Screening crystals of three elements for a target elastic constant C11

The target is an elastic constant C11 of 158.2 GPa, within 5.0 GPa. There are 11 crystals of three elements to choose from. Each is calculated in turn with PBEsol in CP2K.

The mean nearest-neighbour distance of every candidate is known from earlier calculations. We list them below.

```
candidate  structure  mean nearest-neighbour distance (Å)
TiGaNi2      Heusler                                 2.52
ScAlSb2       P4/mmm                                 2.88
Ge7Te6Se          R3                                 2.79
CdPb2S3        P-3m1                                 2.86
Al3Ni4Sn       Im-3m                                 2.56
ZnCd4Te5         R3m                                 2.77
Ni2AgSn      Heusler                                 2.66
Si4Ge3C        P-43m                                 2.16
La3YN          Pm-3m                                 2.81
Sr3SnO         Pm-3m                                 2.78
LaClO         P4/nmm                                 2.62
```

Among crystals of three elements, a larger mean nearest-neighbour distance mostly goes with a lower elastic constant C11. This follows from earlier results and guides the search. First, La3YN is calculated. The result is 90.1 GPa. The result is below the target. The next choice is TiGaNi2, with a smaller mean nearest-neighbour distance of 2.52 Å. It gives 219.4 GPa. By a linear estimate, the target needs a mean nearest-neighbour distance of about 2.66 Å. Among the remaining crystals, Ni2AgSn is closest at 2.66 Å. Its result is 160.1 GPa. The value fits the target within the tolerance. The search ends after three runs.